Using HSE06@PBE in GPAW 26.7.0, we calculate the minimum direct gap of 14 crystals that contain sulfur one at a time until one comes to 2.0 eV, within 0.2 eV. The calculations start from structures that had already been relaxed with PBE. The mean atomic mass needs no new calculation. The values for all candidates are these:

```
candidate    structure  mean atomic mass (u)
ZnS             P6_3mc                 48.72
InSbTeS2          Imm2                 85.66
BaZn4Pb7S12         Pm                 93.08
CdHgS2             R3m                 94.28
Li4SnS3O        Cmc2_1                 28.74
CsHSO4          P2_1/c                 32.85
AlGaS3             R-3                 38.58
Hf2As2S          P-3m1                107.78
Zn4CdSe4S         Imm2                 72.19
MgSO4             Cmcm                 20.06
La4S5O              Cm                 73.19
ZnCdHg2S4           Cm                 88.40
Zn4Hg4SeS7        P3m1                 85.45
MgCd2S3         P6_3mc                 57.55
```

Among crystals that contain sulfur, a higher mean atomic mass has mostly gone together with a smaller minimum direct gap in earlier results. This helps us decide which candidate to try.

1. Starting with MgCd2S3, we get 2.5 eV.
2. Too high, so we move to a higher mean atomic mass and try Zn4CdSe4S (72.19 u). Its result is 2.0 eV.

With this result inside the tolerance, the search has found its crystal after two runs.